The task is to find the strain along [001] under uniaxial stress at which the band gap of MgZn2O3 (I-4m2) reaches 3.375 eV, within 0.005 eV. GLLB-SC calculations in GPAW provide the answer. These calculations use structures previously relaxed with PBEsol. We can run calculations only at 0, +1.5, +3 and +4.5 %.

A first calculation at 0 % returns 3.470 eV. The search opens at the extreme end of the range, and the result there is too high. That leaves settings on one side only. We run +3 % next and obtain 3.407 eV. From the last two runs, a linear estimate gives about +4.5 %. The closest setting is +4.5 %, and it gives 3.377 eV. This is close enough to 3.375 eV to meet the tolerance, so no further runs follow.